Finding the right strain along [001] under uniaxial stress for a chosen volume per atom in SrRuO3 (Pnma)

At which strain along [001] under uniaxial stress does the volume per atom of SrRuO3 (Pnma) reach 12.509 Å³, within 0.005 Å³? Calculations with SevenNet-l3i5 in SevenNet can answer this. Runs were possible at a fixed set of settings only. These were -3, -2, -1 and 0 %.

The first run is at 0 %. It gives 12.602 Å³.

The current value is too high. Here the physics helps, since stretching a crystal usually gives it more volume. The next setting is therefore -2 %. It gives 12.542 Å³.

A linear estimate from the last two results points to about -3.1 %. We run the closest setting, -3 %, and get 12.509 Å³.

That is within the tolerance, and the search ends.